Which share of In replaced by Sn gives In2SbP (R3m) a lattice parameter c of 22.31 Å? A deviation of up to 0.01 Å is accepted. The lattice parameter c is calculated with SevenNet-0 in SevenNet. Calculations can be done for 0, 7.14, 12.5 and 25 % and for no other setting.

Start at 0 %. This gives 22.28 Å.
The value from the first run is too low. That run used an extreme setting, so every remaining setting lies on one side. We try 7.14 % next and get 22.35 Å.
No available setting works. The results for 0 % and 7.14 % straddle the target of 22.31 Å, yet neither is within the tolerance. We report 0 %, which gives 22.28 Å. A linear estimate places the target at about 3.1 %.